The task is to find the biaxial strain in the (100) plane at which the in-plane stress of Zn2SeS (Cm) reaches 0.7 GPa, within 0.1 GPa. We answer it with PBEsol calculations in the unnamed plane-wave code. Calculations are available only at -1, -0.5, +0.5 and +1 %, so the answer has to be chosen from among these settings.

At +1 %, the first run gives a value of 1.4 GPa. The result up to now is too high. It is known that more stretching needs more tensile stress, so the setting should be changed in that sense, and we therefore try +0.5 %, obtaining 0.7 GPa. This meets the target of 0.7 GPa within the tolerance, which ends the search.